For V2AlC (P6_3/mmc), the biaxial strain in the (0001) plane is sought at which the strain normal to the plane comes to -0.6 %, with a tolerance of 0.1 %. Each run uses r2SCAN as implemented in VASP 6.6.1. The available runs are restricted to the settings -2, -1, +1 and +2 %.

A first calculation at +2 % gives -1.3 %. The last value was too low. Because a crystal that is stretched in a plane usually gets thinner across it, the search continued at -1 %, where the value is 0.6 %. From the last two runs, a linear estimate puts the target at approximately +0.9 %. The next run is therefore at +1 %, the nearest setting available, and gives -0.6 %. The value is within the tolerance of the target, so the search stops here, after three runs in total.